The question is which of 9 films that contain barium has an electron affinity of 1.52 eV, within 0.07 eV. I calculated the electron affinity with rev-vdW-DF2 in CP2K, one candidate at a time. The atomic positions and cells were relaxed with PBEsol first, and the calculations here were run on those structures. These are the band gap values from earlier calculations, one per candidate:

| candidate | crystal structure | film | band gap (eV) |
|---|---|---|---|
| BaCu2PbO3(100) | – | 13 Å, Pb at the surface | 1.049 |
| BaAl2Te4(100) | I422 | 16.9 Å | 1.656 |
| Ba3In2O6(101) | I4/mmm | 8.2 Å | 1.112 |
| BaS2(010) | C2/c | 9.4 Å | 1.704 |
| BaCaCu2O3(100) | – | 13 Å, Ca at the surface | 1.581 |
| BaCu2S2(100) | I4/mmm | 7.7 Å | 0.424 |
| BaSrCu2O3(100) | – | 13 Å, Sr at the surface | 1.638 |
| Ba2Cu2O3(100) | – | 13 Å, Ba at the surface | 1.742 |
| BaO(001) | rock salt | 14.0 Å | 1.883 |

Earlier results for films that contain barium show that a larger band gap mostly goes with a smaller electron affinity, so that's a useful guide for picking the next candidate. First up: BaCu2S2(100), with an electron affinity of 3.50 eV. That's too high, so next is a crystal with a larger band gap: BaCaCu2O3(100), at 1.581 eV. It gives 2.75 eV. Since the result is above the target, I picked a crystal with a larger band gap, BaO(001) with 1.883 eV, and got 1.48 eV. It's within the tolerance, so this is the one. Total: three runs.